Matching a target band gap within crystals that contain indium

Which of these 13 crystals that contain indium reaches a band gap of 0.594 eV (within 0.100 eV)? We check one candidate after another with HSE03 calculations in VASP. These calculations start from structures that had already been relaxed with r2SCAN. We already have the mean atomic mass for each candidate, so we list it here:

| candidate | mean atomic mass (u) |
|---|---|
| In6As5P (P3m1) | 91.21 |
| MgIn4CdS8 (F-43m) | 60.89 |
| Ga3InAs4 (Amm2) | 77.96 |
| Sc2AlInO6 (Cm) | 32.77 |
| InB2PN2 (P3m1) | 32.57 |
| GaInAsP3 (P3m1) | 58.73 |
| GaIn3Sb3P (Amm2) | 101.30 |
| InTe (NiAs type) | 121.21 |
| In2S3 (Cc) | 65.16 |
| In2SbP (P3m1) | 95.59 |
| In5As4P (R3m) | 90.48 |
| In2SbP (P-4m2) | 95.59 |
| AlIn2As2N (I-4m2) | 70.08 |

To choose among the candidates, we lean on earlier results for crystals that contain indium. In those, a higher mean atomic mass mostly came with a smaller band gap. We start with Sc2AlInO6, which gives 4.921 eV. To bring the value down, we choose a crystal with a higher mean atomic mass, namely GaIn3Sb3P (101.30 u). The result is 0.168 eV. To bring the value up, we choose a crystal with a lower mean atomic mass, namely In2SbP (P-4m2) (95.59 u). The result is 0.210 eV. Since that falls short, we go for a lower mean atomic mass. In5As4P, with a mean atomic mass of 90.48 u, gives 0.373 eV. Too low, so the next candidate should have a lower mean atomic mass. We take Ga3InAs4 (77.96 u) and get 0.620 eV. This is close enough to the target of 0.594 eV, so the search ends with this crystal after five runs.